Searching crystals that contain hafnium for a given density of states near the Fermi level

The search covers 9 crystals that contain hafnium. For each candidate, FLEUR MaX-R8.1 calculates the density of states near the Fermi level with WC. The target is 0.55 states/eV per atom, with a tolerance of 0.02 states/eV per atom. The crystal structures were relaxed beforehand with PBEsol. The table below gives the known mean atomic mass of each candidate.

```
candidate    structure  mean atomic mass (u)
HfMoN2           P-3m1                 75.61
Hf3C2N          I4/mmm                 95.58
Hf2NbW2N5           Cm                 88.76
Zr2Hf2CN3          R3m                 74.18
Cs2HfTiBr6       P-3m1                 97.16
HfNbN2          P4/mmm                 74.85
HfRh3       Cu3Au type                121.81
HfAlTlAs2        P-4m2                111.94
HfMoSi            Ima2                100.84
```

Earlier results for crystals that contain hafnium show that those with a higher mean atomic mass mostly have a higher density of states near the Fermi level. This guides the choice of candidates.

HfAlTlAs2 is calculated first. It gives 0.68 states/eV per atom. Since the value is too high, the next crystal needs a lower mean atomic mass. Cs2HfTiBr6 has a mean atomic mass of 97.16 u. Its calculated value is 0.33 states/eV per atom. Fitting a straight line to the last two results gives a mean atomic mass of about 106.45 u. Of the candidates left, HfMoSi is closest, with 100.84 u. It yields 0.56 states/eV per atom. The sought crystal has been found. No further candidates are checked.